## Which of the films with (100) faces reaches the target ionisation energy

Which of 12 films with (100) faces reaches an ionisation energy of 4.77 eV within 0.10 eV? We answer this by calculating each candidate in turn with PBE in SIESTA. Earlier calculations give the band gap of each candidate, as the table lists.

| candidate | crystal structure | film | band gap (eV) |
|---|---|---|---|
| LiSiNO(100) | Pca2_1 | 7.9 Å | 3.513 |
| In5Sb4As(100) | I-4m2 | 9.3 Å | 0.679 |
| ZrTiO4(100) | Pmma | 3.9 Å | 2.823 |
| GaIn4As5(100) | Imm2 | 4.3 Å | 1.641 |
| Sr4Sb2O(100) | I4/mmm | 5.0 Å | 1.386 |
| WO3(100) | P4/ncc | 5.3 Å | 2.608 |
| CsAuBr3(100) | I4/mmm | 7.9 Å | 1.267 |
| Zr2SiSnO8(100) | I-4m2 | 6.8 Å | 2.316 |
| Nb2S5(100) | C2 | 7.8 Å | 0.948 |
| LuYV2O8(100) | I-4m2 | 3.6 Å | 3.185 |
| GeO2(100) | P4_12_12 | 7.5 Å | 2.136 |
| LiBeAs(100) | P4/nmm | 11.3 Å | 1.241 |

The choice follows a trend in earlier results for films with (100) faces: a larger band gap usually comes with a higher ionisation energy.

We begin with GeO2(100), which gives 7.28 eV. Too high. The next candidate, In5Sb4As(100), has a smaller band gap (0.679 eV) and yields 4.49 eV. From a linear estimate, the target lies at a band gap of about 0.825 eV. Among the candidates left, Nb2S5(100) is closest with 0.948 eV, giving 6.12 eV. After three runs, the search ends without a match. The results so far and the search rule place the band gap of the wanted crystal between 0.679 eV and 0.948 eV, yet none of the untried candidates falls in that range. The closest result belongs to In5Sb4As(100), at 4.49 eV.